We search 9 crystals of four elements for one whose mean nearest-neighbour distance equals 2.7097 Å within 0.0300 Å. Each candidate requires a calculation with PBEsol, carried out in VASP 6.6.1.

Each candidate's mean atomic mass is available beforehand and is shown in the table.

| candidate | structure | mean atomic mass (u) |
|---|---|---|
| SrTi2PbO6 | P4mm | 48.7 |
| InAuSeO | P4mm | 101.7 |
| Mn3GaFe3P | P-4m2 | 54.1 |
| Cd3PbTe2Se2 | Cm | 119.7 |
| Ti2TaRuO8 | Immm | 42.1 |
| AlInBN3 | P3m1 | 32.4 |
| LaTa2TlO7 | P4/mmm | 74.3 |
| Sc12MnCoTe4 | P-62m | 64.7 |
| AlIn2B2P5 | Cm | 43.3 |

Earlier results for crystals of four elements show that those with a higher mean atomic mass mostly have a larger mean nearest-neighbour distance. This guides the choice of the next candidate.

Starting with AlInBN3, the mean nearest-neighbour distance is found to be 1.7648 Å. This is too low, so a crystal with a higher mean atomic mass is chosen next: Cd3PbTe2Se2, with a mean atomic mass of 119.7 u. It gives 2.7152 Å. Since this is within the tolerance, this crystal is the one that was looked for.